To determine the biaxial strain in the (0001) plane that gives Ni3Pd4 (R-3m) a density of 10.329 g/cm³ (within 0.020 g/cm³), I performed calculations with MACE-MPA-0 in MACE 0.3.16. Calculations are available only at the following settings: 0, +1, +2 and +3 %.

The first run, at +2 %, gives 10.197 g/cm³. The value so far is too low. Since stretching a crystal usually lowers its density, I move to +1 %, which gives 10.318 g/cm³. This meets the target of 10.329 g/cm³ within the tolerance, which concludes the search.